The question here is what strain along [0001] under uniaxial stress brings the volume per atom of LiCrO2 (R-3m) to 8.87 Å³, to within 0.01 Å³. Calculations with r2SCAN in VASP 6.6.1 answer it. The runs are limited to the following settings: -1.6, -0.8, 0, +0.8 and +1.6 %.

The first calculation, at 0 %, gives 8.78 Å³. The value so far is too low. Since stretching a crystal usually gives it more volume, the next run goes to +0.8 %, which gives 8.83 Å³. The last two runs, joined by a straight line, hit the target at roughly +1.44 %. +1.6 % is the nearest setting I can use, and it gives 8.89 Å³. The target of 8.87 Å³ lies between the results for +0.8 % and +1.6 %, which are neighbouring settings, but neither result is within the tolerance. The closest is +1.6 %, with 8.89 Å³. A straight line between the two results reaches the target at about +1.33 %.